**The density of NiCu7Ag2Pt2 (Pmmm) and the biaxial strain in the (001) plane needed to reach a given value**

The question for NiCu7Ag2Pt2 (Pmmm) is this: at which biaxial strain in the (001) plane does its density come to 11.95 g/cm³, within 0.02 g/cm³? Calculations with EAM in LAMMPS will tell us. The calculations, however, can be carried out only at -3.6, -2.4, -1.2 and 0 %, so any answer has to come from among these settings.

At 0 %, the first calculation gives a value of 11.86 g/cm³. So far the result is too low. Physics tells us that stretching a crystal usually lowers its density, and following that hint we move to -1.2 %, where the value comes out at 11.95 g/cm³. That falls within the tolerance, so no further runs are needed, and the search is complete after two runs.